Locating a prescribed density of states near the Fermi level within crystals that contain aluminium

Among 9 crystals that contain aluminium, one with a density of states near the Fermi level of 0.216 states/eV per atom, within 0.010 states/eV per atom, is wanted. Calculations with PBE+D3(BJ) in VASP treat one candidate at a time. Before these calculations, the structures were relaxed with PBEsol. The candidates and their known mean atomic masses appear in the table.

\begin{tabular}{lrr}
\hline
candidate & structure & mean atomic mass (u) \\
\hline
Sr2Al5Ga3 & P2 & 51.9 \\
CaAlAs & P3m1 & 47.3 \\
Al2Cu3 & C2/m & 48.9 \\
Al4PN3 & P3m1 & 22.6 \\
ZnAl4Cu & I422 & 39.5 \\
Ba3Al2Si2 & Immm & 74.6 \\
Li2AlGa2As & P3m1 & 42.5 \\
Al2Sn & P6\_222 & 57.6 \\
Li5Al4 & P-3m1 & 15.8 \\
\hline
\end{tabular}

Earlier results for crystals that contain aluminium show that those with a higher mean atomic mass mostly have a higher density of states near the Fermi level. This trend guides the choice of the next candidate. The first candidate is CaAlAs. Its density of states near the Fermi level comes out as 0.100 states/eV per atom. The result falls short of the target. We therefore turn to Al2Sn, whose mean atomic mass of 57.6 u is higher. Its value is 0.463 states/eV per atom. A linear estimate gives a mean atomic mass of about 50.6 u for the target. Of the candidates left, Sr2Al5Ga3 lies closest, at 51.9 u. It gives 0.236 states/eV per atom. Through the two latest results we draw a straight line, which meets the target near a mean atomic mass of 51.4 u. We take Al2Cu3, with 48.9 u, and obtain 0.223 states/eV per atom. The result falls within the tolerance around the target. This crystal is therefore the one looked for, found after four runs.